### The band gap of crystals of space group I-42d and how to select by it

In this exercise we search among 15 crystals of space group I-42d for one whose band gap is 2.71 eV within 0.10 eV. Each candidate is calculated in turn with HSE06@PBE in GPAW. Before these calculations, the structures were relaxed with PBEsol, a different method.

We begin with the mean atomic mass, already known for each candidate and collected in the table.

```
candidate  mean atomic mass (u)
MgSiSb2                    74.0
MgHfAs2                    88.2
KInS2                      54.5
InAgS2                     71.7
GeSn2N4                    52.3
NaGaS2                     39.2
GaAlN2                     31.2
SnSe2                      92.2
AlAgSe2                    73.2
Zr2HfN4                    59.6
CdGeP2                     61.7
Zn2SiO4                    31.8
GaAlP2                     39.7
InAlN2                     42.5
SiTe2                      94.4
```

Earlier results for crystals of space group I-42d show that mean atomic mass and band gap mostly move in opposite directions, so that a higher mean atomic mass tends to go with a smaller value of band gap. We use this to guide the choice among the candidates.

For NaGaS2, our first candidate, the result is 3.62 eV. This is too high, so we turn to a crystal with a higher mean atomic mass: Zr2HfN4, whose mean atomic mass is 59.6 u. It gives 2.71 eV. The result meets the condition, so this is the crystal sought, found after two runs.